**Target minimum direct gap for MgAl4CdO8 (F-43m) through adjustment of the biaxial strain in the (001) plane**

Using PBE in VASP, we look for the biaxial strain in the (001) plane at which the minimum direct gap of MgAl4CdO8 (F-43m) equals 3.57 eV to within 0.02 eV. Keep in mind that calculations can be run only at -3, -1.5, 0, +1.5 and +3 %, so the answer has to be one of these settings.

The search begins at 0 %, with a result of 3.50 eV. The value is below the target. With only one point we cannot tell the direction, so we try -1.5 % next and get 3.54 eV.

From the last two runs, a linear estimate gives about -2.6 %. At -3 %, the nearest available setting, the result is 3.58 eV. The result lies within the tolerance, which completes the search after three runs.